Candidates with a given band gap from crystals of space group P-6m2

This section looks for a crystal among 13 crystals of space group P-6m2 whose band gap is 5.4 eV, within 0.2 eV. Candidates are calculated one after another with HSE06 in VASP. Before these calculations, the crystal structures had been relaxed with PBE.

Below, each candidate is shown with its mean atomic mass, which is available in advance.

| candidate | mean atomic mass (u) |
|---|---|
| TiSiO4 | 23 |
| BaSrHf2S6 | 77 |
| Na6GeTe | 42 |
| La2Be3As4 | 67 |
| Cs4SnPI3 | 118 |
| Y2MgS4 | 47 |
| Na6BiSb | 59 |
| Sc2BeP2S | 32 |
| Y2MgTe4 | 102 |
| KCaCO3F | 23 |
| Al2GaInO6 | 33 |
| BaSrZr2Te6 | 117 |
| ScGaIn2O6 | 44 |

Within crystals of space group P-6m2, earlier results point to a smaller band gap for those with a higher mean atomic mass, in most cases. This serves as a guide in the search.

First in line is Cs4SnPI3, with a band gap of 0.0 eV. Too low. The search turns to Sc2BeP2S, whose mean atomic mass of 32 u is lower, and finds 1.2 eV. With the result too low, TiSiO4 follows, having a lower mean atomic mass of 23 u. It gives 5.4 eV. This crystal is the one that was looked for, found after three runs.